The aim was to find the pressure for which the mean nearest-neighbour distance of AlNi (CsCl type) equals 2.467 Å to within 0.001 Å. To this end, r2SCAN+rVV10 calculations were run with VASP 6.6.1. Only the settings 0, 1.5, 3 and 4.5 GPa can be used for the runs.

The starting point was 0 GPa, for which 2.473 Å was found. So far the result is too high. It is known that pressure usually brings the atoms closer together. Accordingly, 1.5 GPa is chosen as the next setting, and 2.467 Å is obtained. The tolerance is met, and the search is concluded with two runs in total.